# Control of the biaxial strain in the (001) plane to set the volume per atom of Fe3Co2Ni7 (P-4m2)

Objective: the biaxial strain in the (001) plane at which Fe3Co2Ni7 (P-4m2) has a volume per atom of 10.771 Å³, to within 0.020 Å³. Method: PBEsol as implemented in VASP 6.6.1. Calculations are available only at the following settings: -2.4, -1.2, 0, +1.2 and +2.4 %.

An initial run at 0 % gives 10.578 Å³. The current value is too low. Since stretching a crystal usually gives it more volume, the next run uses +1.2 % and gives 10.680 Å³. A linear fit to the two most recent results places the target near +2.3 %. At +2.4 %, the nearest setting available, the result is 10.772 Å³. The target of 10.771 Å³ is thus reached within tolerance after three runs.